Screening crystals that contain silver by effective hole mass

Goal: among 13 crystals that contain silver, find one with an effective hole mass of 1.779 mₑ, within 0.060 mₑ. Effective hole mass is calculated one candidate at a time with LAK in VASP 6.6.1. Before this step, each structure was relaxed with r2SCAN.

Earlier calculations supply band gap for all candidates, listed below.

```
candidate           band gap (eV)
K4AgAuBi2 (C2/m)             1.13
TaNbAg2O6 (R-3)              2.03
Cs2AgSbBr6 (Fm-3m)           1.31
Li2AgSbBr6 (Fm-3m)           1.23
TlAg3Se2 (C2/m)              0.91
TaAgO3 (R-3c)                2.48
Cd2AgCCl (P4/mmm)            1.19
SrAgSF (P4/nmm)              2.03
TaNbAg2O6 (R32)              2.01
Li3AgSe2 (R-3m)              2.24
SrAgSCl (P4/nmm)             1.98
Nb8Ag2O21 (C2/m)             2.11
Na2AgSbBr6 (Fm-3m)           1.23
```

Earlier results on crystals that contain silver show a trend: where band gap is larger, effective hole mass is mostly larger. Candidates are chosen with this in mind.

First candidate: Nb8Ag2O21. Effective hole mass: 2.654 mₑ.

This is too high, so a crystal with a smaller band gap comes next: Cs2AgSbBr6, whose band gap is 1.31 eV. It gives 0.364 mₑ.

A straight line through the last two results puts the target at a band gap of about 1.80 eV. Closest remaining: SrAgSCl (1.98 eV), giving 1.149 mₑ.

Result too low. Next candidate TaNbAg2O6 (R-3), band gap 2.03 eV, larger than before. Result 1.803 mₑ.

This crystal meets the target within tolerance. The search stops here.